### Setting the volume per atom of NiGe (Pnma) by means of the pressure

This section determines the pressure at which NiGe (Pnma) has a volume per atom of 12.5 Å³, to within 0.1 Å³, using PBE calculations in the unnamed code. Only a fixed set of settings could be run, namely 0, 3, 7, 15 and 30 GPa.

At 0 GPa, the first calculation yielded 13.7 Å³. The last result was too high, and because pressure lowers the volume per atom, the following run used 7 GPa. It returned 13.1 Å³. From a straight line through the previous two runs, I estimated about 14.0 GPa. The nearest setting available was 15 GPa, where the value came out as 12.5 Å³. The result meets the target of 12.5 Å³ within the tolerance, which ended the search after three runs.

All of the calculations discussed above are summarised in the following table in order of execution.

| pressure (GPa) | volume per atom (Å³) |
|---|---|
| 0 | 13.7 |
| 7 | 13.1 |
| 15 | 12.5 |